This search looks for the biaxial strain in the (0001) plane that gives CsVBr3 (P6_3/mmc) an in-plane stress of 0.50 GPa. The tolerance is 0.10 GPa. Each run uses PET-OMat-S+D3(BJ) in UPET. Settings are fixed in advance. They are -3, -1.5, +1.5 and +3 %, and runs are possible at these only.

A first calculation at +3 % gives 0.87 GPa. So far the result is too high. Since more stretching needs more tensile stress, the search moves to +1.5 %. That run gives 0.47 GPa. The result meets the target of 0.50 GPa within the tolerance. The search stops after two runs.